Determination of the biaxial strain in the (11-20) plane at which Zn2TeS (P3m1) attains a target mean nearest-neighbour distance

It was to be determined at which biaxial strain in the (11-20) plane the mean nearest-neighbour distance of Zn2TeS (P3m1) comes to 2.383 Å within 0.001 Å. Calculations were performed with VASP at the PBEsol level. No runs can be carried out except at -2.25, -1.5, -0.75 and 0 %.

The search was started at 0 %. The result was 2.402 Å. So far the result is too high. It is known that stretching a crystal usually moves its atoms apart. Accordingly, −0.75 % is chosen as the next setting, and 2.392 Å is obtained. The last two results, joined by a straight line, place the target at about −1.42 %. At −1.5 %, the nearest setting available, 2.383 Å was obtained. This lies within the tolerance, and the search is ended.

The runs are summarized below in chronological order.

```
strain (%)	mean nearest-neighbour distance (Å)
0	2.402
-0.75	2.392
-1.5	2.383
```